Which of 12 crystals of three elements has a volume per atom of 10.813 Å³, within 0.700 Å³? To answer this, we calculate the volume per atom with PET-OMat-S in UPET, one candidate at a time.

The mean atomic mass is already known for every candidate and is listed in the table below.

```
candidate	mean atomic mass (u)
AlC2N (Pmm2)	16
Ta3CN2 (Amm2)	97
CoNi2B3 (C2/m)	35
AlGa2Sb3 (Pm)	89
BiVO4 (I4_1/a)	54
YGa4N5 (R-3m)	44
CoNiCu (Imm2)	60
CaFe4O8 (R-3m)	30
Fe2Ni2Ru (I4mm)	66
ZrMo2O8 (C2/c)	37
LaCuSn (P6_3/mmc)	107
Mn2ZnAu (P4/mmm)	93
```

For crystals of three elements, a higher mean atomic mass has mostly gone together with a larger volume per atom in earlier results. We use this to decide which candidate to try.

1. The search starts with LaCuSn, which gives 25.056 Å³.
2. Too high. YGa4N5, with a lower mean atomic mass of 44 u, comes next. It yields 10.761 Å³.

Since the result lies within the tolerance of the target, this is the crystal we were searching for.